Calculations with HSE06 in the unnamed code were run to find the strain along [100] under uniaxial stress that brings the density of Ba2LaNbO6 (C2/m) to 6.29 g/cm³, within 0.01 g/cm³. Calculations can only be run at -2, -1, 0, +1 and +2 %.

The search begins at 0 %, which gives 6.24 g/cm³.

Because stretching a crystal usually lowers its density, a value that is too low calls for a move toward -2 %. The run there gives 6.29 g/cm³. With this, the search is complete after two runs.